# Picking one of the crystals of space group Cc that contain sulfur by its mean nearest-neighbour distance

Among 10 crystals of space group Cc that contain sulfur, which one has a mean nearest-neighbour distance close to 2.227 Å? We accept anything within 0.010 Å. Each run is a PBEsol calculation in the unnamed plane-wave code. The mean atomic mass is available for all candidates. Here are the values:

| candidate | mean atomic mass (u) |
|---|---|
| Al2S3 | 30 |
| CdAg2SnTe3S | 108 |
| GaCdCuS3 | 57 |
| Cd3Se2S | 88 |
| Mg2CdS3 | 43 |
| GaInTeS2 | 75 |
| Hg3SeS2 | 124 |
| In2S3 | 65 |
| GaCuSeS | 61 |
| MgAg2SnTe3S | 97 |

We can lean on earlier results for crystals of space group Cc that contain sulfur. In those, the mean nearest-neighbour distance is mostly larger where the mean atomic mass is higher. So we pick candidates with that in mind.

Take MgAg2SnTe3S first. It gives 2.579 Å. Too high. We move to Al2S3, whose mean atomic mass is lower at 30 u. That gives 2.226 Å. That is close enough to the target. This crystal is the one, and it took two runs to find.